At what pressure does the minimum optical phonon frequency of BiClO (P4/nmm) reach 75.81 cm⁻¹, to within 0.60 cm⁻¹? We answer this with PET-OMat-S+D3(BJ) calculations in UPET 0.3.1. Since calculations could be done at 0, 2, 4, 6 and 8 GPa only, the question must be answered among these values.

We begin at 0 GPa and obtain 72.14 cm⁻¹. The first run used a setting at the end of the available range, and its result was too low. Only settings on one side therefore remain, and the next to try is 4 GPa, which gives 79.16 cm⁻¹.

From a straight line through the two latest points, the target should lie at roughly 2.1 GPa. A run at 2 GPa, the nearest setting to this, yields 76.06 cm⁻¹. This is within the tolerance, so the search ends here.